## The elastic constant C11 of crystals that contain carbon and the search for a specified value

Among 12 crystals that contain carbon, one with an elastic constant C11 within 10 GPa of 339 GPa is sought. Calculations are performed with PET-OMat-S in UPET for a single candidate at a time.

Values of the volume per atom from earlier calculations are listed below for all candidates.

| candidate | volume per atom (Å³) |
|---|---|
| CrMoC2 (R-3m) | 9.51 |
| HfCrAlC (P6_3mc) | 13.89 |
| Hf3Al2W3C4 (P3m1) | 13.57 |
| HfWCN (R3m) | 11.21 |
| TiCrAlC (P6_3mc) | 12.46 |
| HfCrCN (P3m1) | 10.16 |
| CrMoCN (P-6m2) | 9.22 |
| Nb4C5 (I4/m) | 12.27 |
| Hf4PtSnC4 (P3m1) | 17.70 |
| Ti2Si3C5 (P3m1) | 11.59 |
| Si4GeC (P3m1) | 17.29 |
| TiSi2C3 (P3m1) | 11.43 |

Since earlier results for crystals that contain carbon show a lower elastic constant C11 mostly where the volume per atom is larger, the candidates are chosen with this in view.

The first candidate is TiSi2C3, with a calculated elastic constant C11 of 363 GPa.

The value is above the target. A larger volume per atom is therefore sought, and Nb4C5 (12.27 Å³) is calculated next, giving 443 GPa.

With Nb4C5, the result moves in the opposite direction to that suggested by the rule of thumb. The volume per atom is clearly not all that counts, and the search continues with the remaining candidates. Since the result is too high, the search moves to a larger volume per atom. The candidate HfCrAlC, whose volume per atom is 13.89 Å³, gives 268 GPa.

A linear estimate from the two latest results gives a volume per atom of approximately 13.23 Å³. Of the candidates not yet calculated, Hf3Al2W3C4 lies nearest at 13.57 Å³, and it yields 333 GPa.

This result matches the target within the tolerance, so the crystal is the one being looked for. The search required four runs.